# Finding the biaxial strain in the (001) plane at which GaP (zinc blende) reaches a given band gap

The task is to determine the biaxial strain in the (001) plane that brings the band gap of GaP (zinc blende) to 1.795 eV, allowing a deviation of 0.030 eV. Each run is a G0W0@PBE calculation in ABINIT. The geometries used here come from an earlier relaxation with PBE. Consider only 0, +1.2, +2.4 and +3.6 %, since runs at any other setting are not possible here.

At 0 %, the calculation yields 2.198 eV. The first value is too high, and it was obtained at an end of the range. Only one direction is left. Setting +2.4 % gives 1.802 eV. This lies within the tolerance, and the search ends.